There are 10 films with (001) faces to choose from, and the one wanted has a surface energy of 0.4 J/m², to within 0.1 J/m². Its surface energy is found by calculations with PBE in GPAW 26.7.0, done for one candidate after another.

The table below lists the mean nearest-neighbour distance of each candidate, taken from earlier calculations.

```
candidate      crystal structure    film  mean nearest-neighbour distance (Å)
Ta4C5(001)                  I4/m   4.4 Å                               2.0590
PtRuSiGe(001)               P2_1   9.9 Å                               2.3996
Cs2CdF4(001)              I4/mmm  22.3 Å                               2.4869
NiB(001)                    Cmcm   6.0 Å                               1.9303
SiGeO4(001)                 P2_1  21.4 Å                               1.6729
TiRuSi(001)                 Pnma  10.9 Å                               2.4544
TiN(001)               rock salt   4.2 Å                               2.0685
CeO2(001)               I4_1/amd   5.9 Å                               2.2241
CsGaS2(001)                 C2/c   5.5 Å                               2.5570
AlGaS3(001)                 C2/m  13.8 Å                               2.2981
```

Among films with (001) faces, the surface energy has mostly been found to decrease as the mean nearest-neighbour distance becomes larger in earlier results, so this helped decide which candidate to try next.

The search starts with AlGaS3(001), which gives 0.6 J/m². This is too high, so the next candidate has a larger mean nearest-neighbour distance: PtRuSiGe(001), with 2.3996 Å. It gives 1.5 J/m². The result for PtRuSiGe(001) moved away from the target, against the rule of thumb, so the mean nearest-neighbour distance is not all that counts. The search goes on from here. Since the result is above the target, a crystal with a larger mean nearest-neighbour distance is chosen next. This is CsGaS2(001), whose mean nearest-neighbour distance is 2.5570 Å, and it gives 0.3 J/m². The result is within the tolerance, which means this crystal is the answer, found after three runs.